### The biaxial strain in the (001) plane required for a chosen effective hole mass in Al3Ga3As5N (Pmm2)

We wish to determine the biaxial strain in the (001) plane for which Al3Ga3As5N (Pmm2) has an effective hole mass of 0.471 mₑ, allowing a tolerance of 0.020 mₑ. Each trial is a calculation with optB88-vdW, carried out in CP2K. Before these calculations, the structures were relaxed with a different method, PBE. Runs may be carried out at -1.6, -0.8, 0, +0.8 and +1.6 %, and at no other settings.

The calculation at −0.8 %, our starting point, gives 0.138 mₑ. Because the value is too low and its dependence on the setting is not yet known, a second run follows at 0 %. It gives 0.140 mₑ.

We have moved the right way but have not yet gone far enough. A run at +0.8 % gives 0.141 mₑ. The change was in the right sense but too small. The next run is therefore made further on, at +1.6 %, and gives 0.470 mₑ. This agrees with the target within the tolerance, and the search concludes.

We now collect the runs described above in a single table, keeping the order in which they were made.

```
strain (%)  hole mass (mₑ)
−0.8                 0.138
0                    0.140
0.8                  0.141
1.6                  0.470
```